The task is to find, among 15 crystals that contain selenium, a crystal whose density lies within 0.20 g/cm³ of 9.36 g/cm³. Candidates are calculated one after the other with GFN1-xTB in tblite.

For every candidate, the mean atomic mass is known in advance. The values are as follows.

\begin{tabular}{lr}
\hline
candidate & mean atomic mass (u) \\
\hline
ZrSe2 (Pa-3) & 83.1 \\
HfW3Se8 (P1) & 113.5 \\
W4Se3S5 (P1) & 94.4 \\
NbW3Se2S6 (P3m1) & 82.9 \\
WSe3 (P6/mmm) & 105.2 \\
NbMo3Se4S4 (P3m1) & 68.7 \\
WSeS (Pm) & 98.3 \\
CdPb5Se6 (C2/m) & 135.2 \\
W3MoSe12 (P4) & 99.7 \\
TaWMo2Se8 (P-6m2) & 99.0 \\
TiSeS (Cm) & 53.0 \\
PtSe2 (Pa-3) & 117.7 \\
Be2TeSe (P-4m2) & 56.1 \\
ZnPb3Se4 (R-3m) & 125.4 \\
Nb2CrSe4 (C2/m) & 79.1 \\
\hline
\end{tabular}

Earlier results for crystals that contain selenium show that those with a higher mean atomic mass mostly have a higher density. This guides the choice of the next candidate.

Starting with TaWMo2Se8, the calculation gives 8.50 g/cm³. With the value too low, a candidate with a higher mean atomic mass follows. HfW3Se8, whose mean atomic mass is 113.5 u, gives 9.29 g/cm³. This matches the target of 9.36 g/cm³, so the search stops with this crystal.